Among 12 crystals that contain calcium, we want the one whose volume per atom lies within 0.7 Å³ of 38.3 Å³. We calculate the volume per atom for one candidate at a time with r2SCAN, using the unnamed code. The mean atomic mass is already known for every candidate and is listed below.

| candidate | structure | mean atomic mass (u) |
|---|---|---|
| Ca2TiPbO6 | P4/mmm | 43.12 |
| CaTi2PbO6 | I-42m | 43.90 |
| BaSrCa2Sb2O | I4mm | 80.66 |
| Ca3N2 | R-3c | 29.65 |
| Ca3GeS | Pm-3m | 44.98 |
| CaS2 | I4/mmm | 34.73 |
| CaCo2Si4O12 | C2 | 24.33 |
| CsCaBr3 | P6_3/mmc | 82.54 |
| NaCa2Nb3O10 | P4/mmm | 33.87 |
| CaCdGeP2 | P6_3mc | 57.41 |
| CaPt5 | P6/mmm | 169.25 |
| Sr2Ca2Sb2O | Imm2 | 73.56 |

Among crystals that contain calcium, a higher mean atomic mass has mostly gone with a larger volume per atom in earlier results, and this guides which candidate to try next.

Starting with CaS2, we obtain 24.3 Å³. Since the value is too low, the next choice is CsCaBr3, whose mean atomic mass of 82.54 u is higher. It yields 38.0 Å³. That result is within the tolerance, so this crystal is the one sought.